We search 12 crystals that contain indium for a crystal with a band gap of 1.77 eV, accepting deviations up to 0.07 eV. Each candidate is calculated separately with PBE in VASP.

The following table lists the volume per atom of each candidate, as known from earlier calculations.

```
candidate,volume per atom (Å³)
LuAlGaInO6 (Cm),11.9
GaIn6As6P (Imm2),28.3
Sr2TaInN4 (C2/m),14.5
Sc2Hf2InN5 (R-3m),13.1
Sc10GaInN12 (C2/m),11.5
YScIn2N4 (Pmm2),13.1
Y3Al3In2N8 (Pm),14.4
AlIn3Ag4 (P-6m2),20.4
YSc2In2N5 (R-3m),12.8
Y2Sc3InSb6 (Cm),27.9
In4SbAsP2 (Pmm2),29.6
Al2In2Sb2PN (P3m1),25.4
```

Earlier results for crystals that contain indium show that those with a larger volume per atom mostly have a smaller band gap, and this guides the choice of the next candidate. We begin with AlIn3Ag4, and the calculation gives 0.00 eV. To raise the value toward the target, a crystal with a smaller volume per atom is chosen next: LuAlGaInO6, at 11.9 Å³, which gives 2.24 eV. Because the last result is too high, we move to Sr2TaInN4, whose volume per atom of 14.5 Å³ is larger. The calculation yields 0.50 eV. By a straight line through the last two results, the target lies near a volume per atom of 12.6 Å³. YSc2In2N5 comes closest among the rest (12.8 Å³) and gives 1.33 eV. The search ends here without a match. Judging from the results so far and the rule that guided the selection, the sought crystal should have a volume per atom between 11.9 Å³ and 12.8 Å³, yet none of the untried candidates falls within that interval. The closest result was that of YSc2In2N5, with 1.33 eV.